PBEsol calculations in VASP locate the pressure that gives Zn3HgS4 (Pm) a density of 5.368 g/cm³, within 0.020 g/cm³. The available runs cover 0, 1.5, 3, 4.5 and 6 GPa and no settings in between.

The first run, at 0 GPa, gives 5.274 g/cm³. The current result is too low, and pressure raises the density. The search therefore tries 3 GPa next and obtains 5.479 g/cm³.

A straight line through the last two runs reaches the target at about 1.4 GPa. The nearest available setting is 1.5 GPa, which gives 5.380 g/cm³. This is close enough to 5.368 g/cm³ to meet the tolerance, so no further runs follow.

For reference, the table lists each run described above in order of execution.

```
pressure (GPa)  density (g/cm³)
0                         5.274
3                         5.479
1.5                       5.380
```